This search looks for the pressure that brings the maximum zone-centre phonon frequency without LO shift of ZnCd3S4 (P-43m) to 328.0 cm⁻¹ within 2.0 cm⁻¹. All runs use LDA in Quantum ESPRESSO 7.5. Only the settings 0, 1.5, 3, 4.5 and 6 GPa were available for the runs.

The first run, at 1.5 GPa, gives 319.1 cm⁻¹.

The result lies below the target. To find out which way to move, the next run is made at 3 GPa, which gives 327.8 cm⁻¹.

That result lies close enough to 328.0 cm⁻¹, so no further run is needed.